For Li2PdO2 (Immm), we look for the strain along [010] under uniaxial stress that gives a minimum optical phonon frequency of 219.18 cm⁻¹, to within 0.80 cm⁻¹. Each run is a PBEsol calculation in VASP. The choice is restricted to -2.25, -1.5, -0.75 and 0 %, since these are the only settings at which a run can be made.

The search opens with a run at 0 %, which gives 224.62 cm⁻¹.

An extreme setting was used first, and it produced a value above what we want. The search can only go one way from there. The next run, with −0.75 %, gives 219.50 cm⁻¹. We have our answer: −0.75 %, giving 219.50 cm⁻¹. It took two runs to get there.